Question: which of these 8 crystals that contain indium reaches a band gap of 0.16 eV, within 0.03 eV? We answer it with PBE in Quantum ESPRESSO, one candidate per run. Here is the formation energy for each candidate, taken from earlier calculations.

| candidate | structure | formation energy (eV/atom) |
|---|---|---|
| Y2ScInN4 | I-4m2 | −1.216 |
| LaIn2BO6 | R32 | −1.919 |
| TaInPb2O6 | P4/mmm | −1.779 |
| InAgPCl | P-6m2 | −0.006 |
| KIn2AgSe2 | P-3m1 | −0.507 |
| InSbAsN | P3m1 | 0.349 |
| Y2In3BP6 | Cm | −0.383 |
| Al2In2Sb3P | Pmm2 | −0.175 |

Earlier results for crystals that contain indium show a pattern. Those with a higher formation energy mostly have a smaller band gap. This guides our choice.

First we calculate Y2ScInN4. Its band gap is 0.84 eV. The value is above the target. So the next crystal should have a higher formation energy. Al2In2Sb3P has −0.175 eV/atom, and it gives 0.15 eV. So this crystal is the one we wanted. We stop.